We wish to determine the biaxial strain in the (001) plane for which Sr2CaF6 (Immm) has a band gap of 6.902 eV, allowing a tolerance of 0.010 eV. Each trial is a calculation with PBE, carried out in VASP 6.6.1. The structures on which these results rest had been relaxed with PBEsol beforehand. The search is restricted to the settings at which runs can be performed, namely 0, +1.2, +2.4 and +3.6 %.

At +3.6 %, the initial run gives 6.799 eV.

The first run was placed at one end of the range of settings, and its result came out too low. Only settings on one side are left to try, so the search moves to +2.4 %, which gives 6.904 eV.

The result therefore meets the target within the tolerance. In total, two runs were needed.